At what biaxial strain in the (001) plane does the maximum zone-centre phonon frequency without LO shift of InWO4 (Cmmm) come to 828.9 cm⁻¹, within 3.0 cm⁻¹? The runs below, done with PET-MAD-S 1.6 in UPET 0.3.1, answer this. Keep in mind that we can run it at 0, +1, +2 and +3 %, and at no other setting.

At 0 %, the first calculation gave 867.4 cm⁻¹.

Next comes +2 %, with a result of 828.0 cm⁻¹. The reason for this choice is that the first run, at an end of the available settings, gave a value that was too high, which leaves only one side open.

That meets the target within the tolerance, so there was no need to go further. In all, the search used two runs.

Interpolating between the runs, exactly 828.9 cm⁻¹ would be reached at about +1.95 %.